Selecting, from crystals of space group P3m1, a crystal of given effective hole mass

Calculations with PBE in SIESTA are used to find, among 10 crystals of space group P3m1, a crystal with an effective hole mass of 1.31 mₑ, within 0.06 mₑ. The candidates are treated one at a time.

Previous calculations have established the minimum direct gap of each candidate. The table below presents these values.

| candidate | minimum direct gap (eV) |
|---|---|
| Al5BN6 | 4.06 |
| K2CuBr2Cl | 1.45 |
| CaZn3O4 | 0.83 |
| Mg6TeSeS4 | 1.30 |
| BaInAs | 0.89 |
| YAlN2 | 2.24 |
| YGa2N3 | 1.34 |
| Zn5PbSe6 | 1.19 |
| Cd5HgTe6 | 0.37 |
| ZnHgS2 | 0.51 |

As earlier results for crystals of space group P3m1 show, those with a larger minimum direct gap mostly have a larger effective hole mass as well, and this relationship informs the order in which candidates are examined.

As the first candidate, CaZn3O4 is calculated, yielding an effective hole mass of 1.00 mₑ.

To raise the result, a candidate with a larger minimum direct gap is selected, namely Mg6TeSeS4 (1.30 eV). It yields 0.48 mₑ.

This departs from the rule of thumb: the result for Mg6TeSeS4 lies further from the target, so factors other than the minimum direct gap must also play a part. To raise the result, a candidate with a larger minimum direct gap is selected, namely YAlN2 (2.24 eV). It yields 1.72 mₑ.

Since the result exceeds the target, the next candidate is chosen with a smaller minimum direct gap. This is K2CuBr2Cl, with a minimum direct gap of 1.45 eV, and its calculation yields 2.37 mₑ.

Against the expected tendency, K2CuBr2Cl takes the value further from the target. Evidently, the minimum direct gap does not determine the outcome on its own. To lower the result, a candidate with a smaller minimum direct gap is selected, namely YGa2N3 (1.34 eV). It yields 1.30 mₑ.

With this result, the crystal sought has been found, the target of 1.31 mₑ having been met after five runs.